Biaxial strain in the (110) plane as a handle on the volume per atom of Ni4N (Pm-3m)

So, for Ni4N (Pm-3m), we're looking for the biaxial strain in the (110) plane where the volume per atom comes out at 10.015 Å³, within 0.008 Å³. Each run is a PBEsol calculation in VASP. Here the choice is fixed in advance: a run is possible at -1, -0.5, 0, +0.5 and +1 % and at no other setting.

We start at +0.5 % and get 9.972 Å³.

With the value too low, and given that stretching a crystal usually gives it more volume, the next setting to try is +1 %. It gives 10.015 Å³. So we are within the tolerance of the target and can stop here.